Density of LiAg7 (Fm-3m) as a function of strain along [110] under uniaxial stress

This section determines the strain along [110] under uniaxial stress for which the density of LiAg7 (Fm-3m) is 10.06 g/cm³ within 0.01 g/cm³. All runs use LDA in VASP. Runs are available at -1.6, -0.8, 0, +0.8 and +1.6 % and at no intermediate or further settings.

A first run at 0 % results in 10.03 g/cm³.

Because stretching a crystal usually lowers its density, a value that is too low indicates which side to search. The next setting was −0.8 %, and the result was 10.06 g/cm³.

This is within the tolerance, so the search ends after two runs.